**Finding the pressure that gives TaBrN (Cmmm) a target mean nearest-neighbour distance**

Calculations with PBE in VASP are used to find out at which pressure the mean nearest-neighbour distance of TaBrN (Cmmm) equals 2.189 Å, to within 0.003 Å. Calculations are possible at 0, 4, 8 and 16 GPa. Settings in between these values are not covered.

The first run, at 0 GPa, gives 2.248 Å. So far the value is too high. It is known that pressure usually brings the atoms closer together, and this points to 8 GPa as the next setting. The run there returns 2.215 Å.

The last two results define a straight line that reaches the target at about 14.3 GPa. Since the closest setting available is 16 GPa, the next run uses it and gives 2.188 Å. The search is complete after three runs, because this value is within the tolerance.